The aim is to establish, by GFN1-xTB calculations in tblite, the strain along [1-100] under uniaxial stress at which the density of AlB5N6 (P3m1) equals 3.335 g/cm³ to within 0.005 g/cm³. Calculations can only be run at the following settings: -2, -1, 0, +1 and +2 %.

We began at 0 %, which gives 3.378 g/cm³. The result stands too high, and stretching a crystal usually lowers its density. On that basis +2 % is chosen next and gives 3.332 g/cm³. This meets the target of 3.335 g/cm³ within tolerance. The search is complete after two runs. Interpolation between the runs suggests that 3.335 g/cm³ exactly corresponds to about +1.87 %.